For ZrGePb2O6 (Amm2), we look for the biaxial strain in the (100) plane that brings the density to 8.216 g/cm³, allowing a deviation of 0.020 g/cm³, and we do so by running PBE calculations in the unnamed plane-wave code. Here the choice is limited: a run can be performed at -3.6, -2.4, -1.2 and 0 %, and at no other setting.

At 0 %, the first calculation gives a value of 7.846 g/cm³. We know that stretching a crystal usually lowers its density. With the current value too low, this points us toward -1.2 %, and the run there gives 7.966 g/cm³. Fitting a straight line to the last two points, we expect the target at about -3.7 %, so the next run is at -3.6 %, the nearest available setting. It yields 8.212 g/cm³. Since this is within the tolerance of the target, the search ends at this point.